### Selection of a crystal with a given density from crystals of space group Pmm2

Which of 10 crystals of space group Pmm2 has a density of 10.23 g/cm³, within 0.30 g/cm³? The density is calculated with PBEsol in VASP 6.6.1, one candidate at a time. Known values of the mean atomic mass are given for all candidates in the following table.

\begin{tabular}{lr}
\hline
candidate & mean atomic mass (u) \\
\hline
NbPb2BiO6 & 81.2 \\
Al6Ni3Rh2Ru & 53.7 \\
VPb2BiO6 & 77.0 \\
Sr2Ag2SiGe & 81.9 \\
ZnHg3TeS3 & 111.4 \\
Al2GaBSb4 & 77.7 \\
Au3Pd3Sn2 & 143.4 \\
CsRb3Na2O6 & 44.3 \\
NiCu5AgPt & 84.9 \\
TaPb2BiO6 & 90.0 \\
\hline
\end{tabular}

Among crystals of space group Pmm2, those with a higher mean atomic mass have mostly been found to have a higher density as well. The choice is guided accordingly. For NiCu5AgPt, the first candidate, a density of 11.40 g/cm³ is calculated. Too high a value calls for a lower mean atomic mass, and Al2GaBSb4, with 77.7 u, is calculated next, yielding 4.95 g/cm³. By a straight line through the last two points, the target lies near a mean atomic mass of 83.6 u. Sr2Ag2SiGe, with 81.9 u, comes closest and gives 5.80 g/cm³. On the basis of the results obtained and the rule by which the search was guided, the wanted crystal is expected to have a mean atomic mass between 81.9 u and 84.9 u. No untried candidate falls within this range, and the search is therefore closed without a match. The closest result, 11.40 g/cm³, was obtained for NiCu5AgPt.